The task was to find, among 12 crystals that contain indium, one whose shear modulus was 20.8 GPa within 3.0 GPa. Candidates were calculated one at a time with MACE-MPA-0+D3(BJ) in MACE. The formation energy of each candidate was known from earlier calculations:

```
candidate       structure  formation energy (eV/atom)
Al3InB2As4P2           C2                       −0.09
GaInTe2               R3m                       −0.31
In6Te2Se3S             Cm                       −0.43
Sc3Al2Ga2InO12         R3                       −2.93
In2Tl2CdAs4Se         R3m                       −0.11
Al3InO6               R-3                       −2.82
GaInCu2O4           P-3m1                       −1.33
Y7ScIn4N12         I4/mmm                       −1.19
In5SbAs2P2          I-4m2                       −0.14
Sr2InSbO6          P4/mmm                       −2.32
InAgTeS                C2                       −0.31
Ga3InS4                Cm                       −0.68
```

The choice was guided by earlier results for crystals that contain indium: a higher formation energy mostly went with a lower shear modulus.

For the first candidate, In2Tl2CdAs4Se, the shear modulus came out as 13.8 GPa. Since the result was too low, we chose GaInTe2, with a lower formation energy of −0.31 eV/atom. It gave 16.4 GPa. From a straight line through the two latest results, the target lay near a formation energy of −0.65 eV/atom. We took Ga3InS4, at −0.68 eV/atom, and obtained 22.9 GPa. Ga3InS4 met the target with 22.9 GPa, after three runs.